Which strain along [0001] under uniaxial stress brings the volume per atom of CdHgSeS (R3m) to 26.48 Å³? We accept anything within 0.02 Å³. To find out, we run Stillinger-Weber in LAMMPS 22 Jul 2025. There are runs at 0, +0.8, +1.6 and +2.4 %. Those are the only settings we can use.

The first run is at 0 %. It gives 26.37 Å³.

Right now we are too low. From physics, stretching a crystal usually gives it more volume. So the next run should use +1.6 %. That run gives 26.57 Å³.

Use the last two points for a linear estimate. That gives about +0.88 %. The available setting nearest to it is +0.8 %, with 26.47 Å³.

That result falls inside the tolerance. The search ends here, with three runs in total.